Target for Zr4TaNbMo2N8 (Fmm2): volume per atom of 11.152 Å³, tolerance 0.020 Å³. The setting varied is biaxial strain in the (001) plane. Calculations use PBEsol in VASP 6.6.1. We can compute at 0, +1, +2 and +3 %, and at no setting in between.

The starting run, at 0 %, yields 10.868 Å³. As stretching a crystal usually gives it more volume, a value that is too low calls for a step toward +1 %. That run gives 11.011 Å³. A straight line through the last two runs reaches the target near +2.0 %. Nearest available setting +2 % gives 11.155 Å³. This is within tolerance of the target, so the search ends.